The search covers 16 crystals that contain chlorine and looks for a density of 6.477 g/cm³ within 0.200 g/cm³. Each candidate is calculated in turn with PET-OMAD-S in UPET. The following table gives the mean atomic mass of every candidate, known in advance.

| candidate | structure | mean atomic mass (u) |
|---|---|---|
| K3Sb2Cl9 | P321 | 48.6 |
| Rb2ScTlCl6 | P4/mmm | 63.3 |
| K2BrCl | P4/mmm | 48.4 |
| Na2ScTlCl6 | P4/mmm | 50.8 |
| RbCl | CsCl type | 60.5 |
| Ag4BN2Cl | P4/mmm | 63.2 |
| Au4BN2Cl | P4/mmm | 107.8 |
| YH2Cl | P6/mmm | 31.6 |
| Ag2BrCl | P4/mmm | 82.8 |
| Cu4BN2Cl | P4/mmm | 41.1 |
| Ca2Hf2SiCl5 | Immm | 64.2 |
| Cu2Cl3 | R-3c | 46.7 |
| Ag5IBrCl3 | Imm2 | 85.3 |
| Cd4CCl4 | I4/mmm | 67.1 |
| Ba2ClF3 | Pn-3m | 61.2 |
| Zn2CdHgP2Cl2 | Pmm2 | 72.1 |

For crystals that contain chlorine, the density is mostly higher where the mean atomic mass is higher, according to earlier results. The next candidate is chosen on this basis. Run 1: Zn2CdHgP2Cl2, giving 4.924 g/cm³. To raise the result, Ag5IBrCl3 is tried, with a higher mean atomic mass of 85.3 u. It gives 6.407 g/cm³. The search stops here, since this crystal matches 6.477 g/cm³.